Targeting a given elastic constant C12 within crystals of space group I4/mmm

Calculations with r2SCAN in the unnamed plane-wave code were performed for one candidate at a time, to identify which of 12 crystals of space group I4/mmm has an elastic constant C12 of 88.81 GPa within 5.00 GPa.

For each candidate, the volume per atom is available from earlier calculations and is given in the following table.

| candidate | volume per atom (Å³) |
|---|---|
| La3TeS2 | 28.61 |
| Cr2Ga | 12.25 |
| YSc2N3 | 12.58 |
| NbAl5Pt2 | 15.31 |
| CaCu2S2 | 16.68 |
| K2Na3Cl5 | 26.09 |
| BaCu2S2 | 19.11 |
| TaAs2 | 16.63 |
| SrCu2S2 | 17.80 |
| TiCo2Si2 | 12.56 |
| Zr3CN2 | 12.40 |
| TiH2 | 7.10 |

Earlier results for crystals of space group I4/mmm show that those with a larger volume per atom mostly have a lower elastic constant C12. This trend guided the choice of candidates. The first candidate is TiCo2Si2, with an elastic constant C12 of 136.31 GPa. This is above the target, so a crystal with a larger volume per atom was chosen next: SrCu2S2, whose volume per atom is 17.80 Å³. It gives 27.16 GPa. From a straight line through the previous two results, the target corresponds to a volume per atom of about 14.84 Å³. NbAl5Pt2, at 15.31 Å³, is nearest among those left. Its result is 85.39 GPa. The result matches the target of 88.81 GPa within the tolerance, so this is the crystal sought.